# A search over the biaxial strain in the (0001) plane for a target density in Hg2SeS (P3m1)

Here I looked for the biaxial strain in the (0001) plane that gives Hg2SeS (P3m1) a density of 7.72 g/cm³, allowing a deviation of 0.02 g/cm³. All runs used r2SCAN in VASP. Since the calculations can only be done at -2.4, -1.2, 0, +1.2 and +2.4 %, the question really comes down to which of these settings gets closest.

At 0 %, the starting point, the result is 7.62 g/cm³.

The current result is too low, and stretching a crystal usually lowers its density. Putting those two together, the next setting to try was −1.2 %. It gave 7.72 g/cm³. That is close enough to 7.72 g/cm³, so no further runs were needed.